We now seek, among 11 crystals of three elements, a crystal with a maximum zone-centre phonon frequency without LO shift of 344.7 cm⁻¹, allowing 10.0 cm⁻¹. The maximum zone-centre phonon frequency without LO shift is obtained with PBEsol+SOC in the unnamed plane-wave code for one candidate after another.

Earlier calculations give the volume per atom of every candidate. These values are collected in the following table.

```
candidate	structure	volume per atom (Å³)
LiMgBi	half-Heusler	22.92
HfSiO4	I4_1/amd	10.76
BaZrO3	cubic perovskite	14.61
GaAuS2	I-42d	20.66
InAuTe2	I-42d	32.52
GaAuTe2	I-42d	29.44
AgGaS2	I-42d	20.94
MgCuBi	half-Heusler	21.30
MgHgBi	half-Heusler	27.86
Cd2SeS	P4/mmm	20.98
CsMgBi	P4/nmm	37.54
```

Among crystals of three elements, a larger volume per atom has mostly gone together with a lower maximum zone-centre phonon frequency without LO shift in earlier results, and the search makes use of this.

We begin with BaZrO3 and obtain 501.9 cm⁻¹. The result lies above the target. We therefore turn to a crystal with a larger volume per atom, namely GaAuS2 (20.66 Å³), and obtain 346.8 cm⁻¹. This crystal is therefore the one we were looking for.